The aim here is to find the thickness of a film with (10-10) faces that gives InAs (wurtzite) an electron affinity of 4.0 eV, within 0.1 eV. All runs use r2SCAN, in GPAW 26.7.0. Values can be obtained at 3.7, 7.4, 11.2 and 14.9 Å, but not in between.

At 11.2 Å, the first run gives 4.2 eV. This lies above the target. To find the direction, a second run is made at 7.4 Å. The result is 4.0 eV. This is within the tolerance. The search ends here.